**Tuning the volume per atom of N (C2/c) by pressure**

The target is a volume per atom of 14.426 Å³ for N (C2/c), to within 0.400 Å³. The setting varied is pressure, and each run uses r2SCAN+D3(BJ) in VASP. Of all possible settings, only 0, 2, 4, 6 and 8 GPa are covered by calculations.

The search begins at 0 GPa, with a result of 19.644 Å³. Given that pressure lowers the volume per atom, and that the present result is too high, the search continues with 4 GPa. The value there is 14.200 Å³. The search is complete after two runs, since the result lies within the tolerance.